The question is at which pressure the volume per atom of NbSiC2 (P6_3mc) reaches 11.960 Å³, within 0.040 Å³. We answer it with PBE calculations in Quantum ESPRESSO. The set of possible runs is limited to 0, 4, 8, 12 and 16 GPa.

Our first setting is 16 GPa, and it gives 11.552 Å³.

The value so far is too low. We know that pressure lowers the volume per atom, so the next setting should lie on the side that corrects this. That points to 8 GPa, which gives 11.950 Å³. So the result falls within the tolerance, and the search is finished after two runs.